Mean nearest-neighbour distance of Ti2SiGe (Pmmm) as a function of strain along [100] under uniaxial stress

Calculations with MACE-MPA-0 in MACE are carried out at several settings of strain along [100] under uniaxial stress in order to determine where the mean nearest-neighbour distance of Ti2SiGe (Pmmm) reaches 2.619 Å, within 0.001 Å. The set of admissible settings is restricted to -0.8, 0, +0.8 and +1.6 %.

A first calculation is carried out at 0 %. It gives 2.608 Å. The present value is too low. As stretching a crystal usually moves its atoms apart, the appropriate next setting is +0.8 %. The calculation at this setting gives 2.613 Å. From the last two points, a linear estimate puts the target at roughly +1.76 %. Using +1.6 %, the nearest available setting, the calculation gives 2.619 Å. The deviation from 2.619 Å is within the tolerance. The search is therefore complete after three runs.

The following table records every run described above, in the order of execution.

| strain (%) | mean nearest-neighbour distance (Å) |
|---|---|
| 0 | 2.608 |
| 0.8 | 2.613 |
| 1.6 | 2.619 |